The biaxial strain in the (100) plane at which AlGaIn2O6 (Cm) reaches the wanted minimum direct gap

In this part we want to find the biaxial strain in the (100) plane at which the minimum direct gap of AlGaIn2O6 (Cm) reaches 2.212 eV, within 0.008 eV. To answer this we ran calculations with PBEsol in VASP. The runs were limited to -4.5, -3, -1.5 and 0 %, so no other settings were available to us.

At 0 %, the result is 2.085 eV. The value from the first run, at the extreme setting, was too low. With only one direction left to go, we moved on to -1.5 %. This run gave 2.162 eV. The linear estimate from the last two runs is about -2.5 %. We used -3 %, the nearest available setting, which gives 2.216 eV. This is close enough to 2.212 eV, and we are done after three runs.